Biaxial strain in its plane required for a target maximum zone-centre phonon frequency without LO shift in GeSn2Se6 (single layer)

The aim is to find the biaxial strain in its plane at which the maximum zone-centre phonon frequency without LO shift of GeSn2Se6 (single layer) reaches 251.8 cm⁻¹, within 1.0 cm⁻¹. This is determined from PBE calculations in CP2K 2026.2. Results can be obtained for 0, +1.5, +3 and +6 %, and for no setting in between or beyond.

The first run, at 0 %, gives 265.1 cm⁻¹. The first run used the setting at one end of the range. Its value was too high. Only settings on one side are left, so +1.5 % is next. It gives 258.3 cm⁻¹. A linear estimate based on the last two runs gives roughly +2.9 %. The next run uses +3 %, nearest to that, and yields 251.5 cm⁻¹. This run is within the tolerance. No further settings are tried.